Which of 11 films with (001) faces has an ionisation energy of 4.9 eV, within 0.1 eV? To answer this, HSE06@PBE calculations in GPAW were run for one candidate at a time. All structures were taken from prior relaxations with PBE. The band gap of each candidate was known from earlier calculations and is listed below.

```
candidate	crystal structure	film	band gap (eV)
Al4GeO8(001)	C2/m	7.6 Å	3.4
WSBr(001)	F-43m	15.1 Å	1.4
BiAsO4(001)	I4_1/a	5.9 Å	3.9
Si(001)	diamond	13.7 Å, H-capped	1.7
GaBiO3(001)	C2/m	13.8 Å	3.2
ZrSiO4(001)	I4_1/a	5.3 Å	6.1
PbF2(001)	Pnma	11.7 Å	5.7
Rb2KI3(001)	–	11 Å, Rb at the surface	4.8
MgS(001)	rock salt	7.8 Å	3.8
KSClO3(001)	–	7 Å, S at the surface	3.6
CdAs(001)	Pbca	8.2 Å	1.2
```

The search drew on earlier results for films with (001) faces, in which a larger band gap mostly coincided with a higher ionisation energy.

1. The first calculation, for Si(001), returned 5.3 eV.
2. Too high. A smaller band gap was sought, and CdAs(001), at 1.2 eV, gave 4.9 eV.

This was the crystal sought, and the search for 4.9 eV ended after two runs.